**Adjusting the biaxial strain in the (100) plane to set the band gap of W3MoTe4Se4 (Cm)**

The question here is at which biaxial strain in the (100) plane the band gap of W3MoTe4Se4 (Cm) reaches 1.032 eV, within 0.009 eV. We answer it with HSE06@PBE calculations in GPAW 26.7.0. The crystal structures had been relaxed with PBE+D3(BJ) before these calculations. The choice is limited to -0.8, 0, +0.8 and +1.6 %. Runs at other settings are not possible.

At 0 %, the first calculation gives 1.050 eV.

This is too high, and one run does not tell us which way to go, so a second run is made at +0.8 %. It gives 1.004 eV. Neither 0 % nor +0.8 % gives a result within the tolerance, although the target of 1.032 eV lies between them and they are adjacent among the available settings. The closer of the two is 0 %, with 1.050 eV. Drawing a straight line between their results gives an estimate of about +0.31 % for the target.